To identify a crystal with a band gap of 2.625 eV (tolerance 0.100 eV) among 10 crystals that contain zinc, revTPSS calculations were run in VASP for one candidate at a time. Before the properties were calculated, each structure had been relaxed at the r2SCAN level. The table below lists the mean atomic mass, known in advance for each candidate.

| candidate | mean atomic mass (u) |
|---|---|
| SrZn2Sb2 (P-3m1) | 92.38 |
| MgZnCd2O4 (P3m1) | 47.31 |
| Mg3Zn2O5 (Immm) | 28.37 |
| Mg2ZnCd3O6 (P2/m) | 45.60 |
| ZnCdSn2O6 (R3) | 51.12 |
| ZnCdO2 (P3m1) | 52.45 |
| Zn2SiH2O5 (Imm2) | 24.09 |
| LaZn3SiPb (P6_3/mmc) | 95.06 |
| Mg2ZnHgO4 (P4/mmm) | 47.32 |
| MgZn2 (C2/c) | 51.69 |

Earlier results for crystals that contain zinc showed that those with a higher mean atomic mass mostly had a smaller band gap. This guided the choice of candidates.

The initial candidate, Mg2ZnHgO4, gave a band gap of 0.000 eV. Since the value fell short of the target, the next candidate had a lower mean atomic mass. This was Zn2SiH2O5 (24.09 u), which gave 3.434 eV. A linear estimate from the two most recent results put the target near a mean atomic mass of 29.56 u. The closest remaining candidate was Mg3Zn2O5, with 28.37 u, which yielded 2.686 eV. This value agreed with the target of 2.625 eV within the tolerance, and the crystal was taken as the one sought.